Which biaxial strain in the (0001) plane gives NbWO4 (P-6m2) the wanted mean nearest-neighbour distance

At which biaxial strain in the (0001) plane does the mean nearest-neighbour distance of NbWO4 (P-6m2) reach 2.063 Å, within 0.001 Å? We answer this with PBE+D3(BJ) calculations in the unnamed plane-wave code. Our setup supports runs at 0, +0.5, +1 and +1.5 % only.

At 0 %, the first calculation yields 2.058 Å. The current result is too low, and stretching a crystal usually moves its atoms apart. The next run therefore uses +0.5 % and yields 2.063 Å. This value falls within the tolerance, and the search concludes.